Runs with PBEsol in the unnamed code are used to find the pressure at which the change in volume per atom of Sb (R-3m) equals -3.10 % within 0.20 %. Calculations are available only at the following settings: 0.5, 1, 1.5 and 2 GPa.

The search begins at 1 GPa, with a result of -2.23 %. The value is above the target, but the direction is not yet known, so we try 1.5 GPa. This gives -3.22 %. That falls within the tolerance, which ends the search. It took two runs in total.